The task is to find, among 13 crystals of space group I4/mmm, a crystal whose Young's modulus is 79.6 GPa to within 10.0 GPa. Each candidate is calculated separately using the unnamed code with r2SCAN. The table below gives the volume per atom of each candidate, as known from earlier calculations.

\begin{tabular}{lr}
\hline
candidate & volume per atom (Å³) \\
\hline
Nb3CN2 & 11.0 \\
La2Sb & 33.0 \\
Zr3RuN4 & 11.6 \\
Ba8Sb4H2O & 34.4 \\
Na4MgTe2Cl2 & 25.7 \\
LiAgO & 13.2 \\
Nb2CuRu & 15.2 \\
Cr2Pd5Pt & 14.7 \\
TaW2 & 16.5 \\
Zr2HfN3 & 11.9 \\
Al2Ni5Pt & 11.7 \\
Ta2CuRu & 15.2 \\
NbGe2 & 16.3 \\
\hline
\end{tabular}

I used a trend from earlier results for crystals of space group I4/mmm. Those with a larger volume per atom mostly have a lower Young's modulus. First I calculated Ta2CuRu, and the Young's modulus is 162.5 GPa. The value is above the target. I therefore chose TaW2, with its larger volume per atom of 16.5 Å³, and got 325.0 GPa. For TaW2 the value moved the wrong way, contrary to what the rule of thumb suggests. So the volume per atom does not decide everything, and I carry on. Since the result is too high, I moved to La2Sb, whose volume per atom is larger at 33.0 Å³. The result is 80.8 GPa. With this result, I have found the crystal I was looking for, after three runs.